Calculations with PBEsol in Quantum ESPRESSO seek the biaxial strain in the (001) plane at which the strain normal to the plane of ZrNbO4 (P-4m2) equals -0.91 %, within 0.10 %. Runs can be made at -2.4, -1.2, +1.2 and +2.4 % only.

The first run is made at -1.2 %. The result is 0.65 %. So far the value was too high. The search moved to +1.2 % because a crystal that is stretched in a plane usually gets thinner across it. This run gave -0.58 %. A straight line through the last two runs reaches the target at about +1.8 %. The nearest available setting is +2.4 %. It gives -1.09 %. Neither +1.2 % nor +2.4 % gives a result within the tolerance, although the target of -0.91 % lies between them. They are neighbouring settings. The closer value, -1.09 %, belongs to +2.4 %. A straight line between the two results reaches the target at about +2.0 %.

All runs are given in the following table. They appear in the order in which they were made.

```
strain (%)	normal strain (%)
-1.2	0.65
1.2	-0.58
2.4	-1.09
```